The task is to find a crystal with an effective electron mass of 0.502 mₑ, within 0.008 mₑ, among 9 crystals that contain tin. Each candidate is calculated separately with SCAN in GPAW.

For each candidate, the minimum direct gap is already known from previous calculations. The table below shows these values.

```
candidate	structure	minimum direct gap (eV)
SnSiO4	F-43m	3.820
SiSn3O8	R-3	2.197
CsSnBr3	cubic perovskite	0.668
SnSiO4	Cmmm	3.094
MgSn2SeS2	I4/mmm	0.897
SnC	zinc blende	0.934
HfSnO3	cubic perovskite	2.120
Si2Sn2SO7	Cm	1.579
SiSn	zinc blende	0.946
```

Earlier work on crystals that contain tin shows a common tendency. Those with the larger minimum direct gap mostly also have the larger effective electron mass. The next candidate is chosen with this in mind.

For HfSnO3, the first candidate, the calculation yields 0.264 mₑ.

Too low a result points to a crystal with a larger minimum direct gap. The choice is SnSiO4 (F-43m), with 3.820 eV. It yields 0.501 mₑ.

This value is close enough to the target of 0.502 mₑ. The search among the crystals ends here.